For PrO2 (fluorite), we search for the pressure that gives a volume per atom of 12.40 Å³ within 0.04 Å³. The calculations use r2SCAN in the unnamed code. The available settings are 0, 4, 8 and 12 GPa, and no others.

A first calculation at 0 GPa gives 13.17 Å³. So far the result is too high, and pressure lowers the volume per atom. The search therefore continues with 4 GPa and obtains 12.89 Å³.

The last two runs, joined by a straight line, point to about 11.0 GPa. At 12 GPa, the nearest available setting, the result is 12.42 Å³. The result meets the target within the tolerance, and the search stops after three runs.